## Effective hole mass of Si3Ge3N8 (Imm2) as a function of biaxial strain in the (001) plane

For Si3Ge3N8 (Imm2), the biaxial strain in the (001) plane is sought that gives an effective hole mass of 0.920 mₑ to within 0.009 mₑ. Each setting is evaluated with LDA in GPAW. Because the runs were restricted to -1.5, 0, +1.5 and +3 %, intermediate settings are not considered here.

The first run, at 0 %, gives 0.758 mₑ. This is below the target, and a single run does not show in which direction to move, so a second run is made at +3 %. It gives 0.743 mₑ. Since the last step moved away from the target, the search turns to the other side, to −1.5 %, which gives 0.924 mₑ. That value is acceptable, and the search is complete.